Out of 15 films that contain strontium, the search looks for one with an electron affinity of 2.761 eV ± 0.090 eV. Each candidate is calculated in turn with HSE06@PBE in GPAW. Prior to these calculations, all structures had been relaxed using PBEsol. The band gap of each candidate is known from earlier calculations and is listed below.

```
candidate        crystal structure                    film  band gap (eV)
SrTe(110)                rock salt                   9.4 Å           2.50
BaSrH2Cl2(100)                   –  9 Å, Sr at the surface           5.13
SrS(001)                 rock salt                  17.9 Å           3.48
SrBrF(100)                  P4/nmm                   4.2 Å           5.93
RbSrCO3F(11-20)                  –   8 Å, O at the surface           5.23
SrSnO2(010)                 P2_1/m                   8.9 Å           2.82
SrCa3O4(010)                  C2/m                   5.2 Å           2.78
SrSe(110)                rock salt                  11.0 Å           2.59
Sr2CN2Cl2(100)                C2/m                   9.5 Å           4.46
SrSb2O6(10-11)               P-31m                   3.5 Å           3.60
SrAlGeH(11-20)                P3m1                   8.5 Å           0.99
SrO(001)                 rock salt                   7.7 Å           3.77
SrCaF4(11-20)                 R-3m                   7.9 Å           7.63
SrCl2(010)                    Pnnm                  13.3 Å           6.42
BaSrI2F2(010)               P2_1/m                   6.8 Å           4.95
```

Earlier results for films that contain strontium show that those with a larger band gap mostly have a smaller electron affinity. This guides the choice of the next candidate.

Calculated first, BaSrI2F2(010) has an electron affinity of 1.324 eV. Since the result is below target, SrTe(110) is chosen for its smaller band gap of 2.50 eV. It gives 2.193 eV. This result is too low. A crystal with a smaller band gap is therefore next. This is SrAlGeH(11-20), with a band gap of 0.99 eV. It gives 3.196 eV. The search ended without a match. Taken together, the results so far and the search rule place the wanted crystal at a band gap between 0.99 eV and 2.50 eV, but none of the untried candidates falls in that range. The closest result was that of SrAlGeH(11-20), at 3.196 eV.